# YN (rock salt): finding the shear strain ε_xy that gives a chosen energy above the undeformed crystal

The task is to find the shear strain ε_xy that gives YN (rock salt) an energy above the undeformed crystal of 9.3 meV/atom, to within 0.5 meV/atom. The energy above the undeformed crystal is calculated with PBE in the unnamed plane-wave code. Only the settings +0.29, +0.57, +0.86, +1.43, +1.71 and +2 % can be computed.

The search starts at +0.29 %, where the value is 0.2 meV/atom.
At this stage the value is too low. Because the energy rises as the crystal is deformed further, the search moves to +1.43 %. The result is 4.7 meV/atom.
A further step in the same direction is needed. The run at +1.71 % gives 6.7 meV/atom.
The target is still ahead. The next setting, +2 %, gives 9.2 meV/atom.
This meets the target of 9.3 meV/atom within the tolerance. The search stops after four runs.